Goal: a minimum optical phonon frequency of 145.24 cm⁻¹ for TaSe2 (CdI2 type), within 0.50 cm⁻¹, by adjusting the biaxial strain in the (0001) plane. All runs use rev-vdW-DF2 in VASP. The workflow only runs at a fixed set of settings, so I can choose among -2, -1, 0, +1 and +2 % and no other values.

I start at −2 %, which gives 153.33 cm⁻¹. Because the first run, at the end of the range, gave a value that was too high, I could only move in one direction. I chose −1 % and obtained 153.19 cm⁻¹.

The direction was right, but the step fell short, so the next run is at 0 %. It yields 149.90 cm⁻¹. The straight line through the last two results crosses the target at about +1.4 %. At the nearest setting, +1 %, I get 145.32 cm⁻¹. With that, the target is met and no further runs are needed.